Search among crystals with the zinc-blende structure for a wanted minimum direct gap

The search covers 11 crystals with the zinc-blende structure. Sought: a minimum direct gap of 5.2 eV within 0.2 eV, calculated with PBE0@PBE in GPAW, one candidate per run. Before these calculations, each structure was relaxed with PBEsol.

Each candidate's mean atomic mass is already available:

| candidate | mean atomic mass (u) |
|---|---|
| CdS | 72.23 |
| BN | 12.41 |
| GeC | 42.32 |
| BSb | 66.28 |
| SnC | 65.36 |
| AlN | 20.49 |
| GaP | 50.35 |
| AlSb | 74.37 |
| BeTe | 68.31 |
| SiSn | 73.40 |
| BAs | 42.87 |

The choice of candidate relies on earlier results for crystals with the zinc-blende structure, in which a higher mean atomic mass mostly came with a smaller minimum direct gap. First candidate: BAs, with a minimum direct gap of 4.7 eV. Being below the target, this result points to a crystal with a lower mean atomic mass. GeC, whose mean atomic mass is 42.32 u, gives 5.2 eV. That matches the target within tolerance. The search ends with this crystal.